### Adjusting the pressure to reach a wanted mean nearest-neighbour distance in TaNb4CN4 (Amm2)

The mean nearest-neighbour distance of TaNb4CN4 (Amm2) depends on the pressure. We look for the pressure at which it equals 2.2163 Å, within 0.0010 Å. All runs use r2SCAN in VASP. The calculations are limited to the settings 0, 4, 8 and 12 GPa.

Step 1: run at 0 GPa. The value is 2.2249 Å. We have a value that is too high. It is known that pressure usually brings the atoms closer together. That points the search toward 4 GPa. With 4 GPa we obtain 2.2165 Å. This is within the tolerance. The search ends here.